### A chosen lattice parameter a for C (diamond), reached by varying the share of C replaced by Si

We look for the share of C replaced by Si that brings the lattice parameter a of C (diamond) to 5.1914 Å (tolerance 0.0900 Å), calculating with PBEsol in VASP 6.6.1. Calculations can be done at 0, 50, 87.5 and 100 % and at no other setting.

At 50 %, the result is 4.3591 Å.

That is too low. One run alone does not tell which way to go, so the next is at 100 %. It gives 5.4357 Å.

Drawing a straight line through the last two results gives roughly 89 %. The nearest setting we can use is 87.5 %, and it gives 5.1620 Å.

That meets the target. At 87.5 %, the value is 5.1620 Å, and the search took three runs.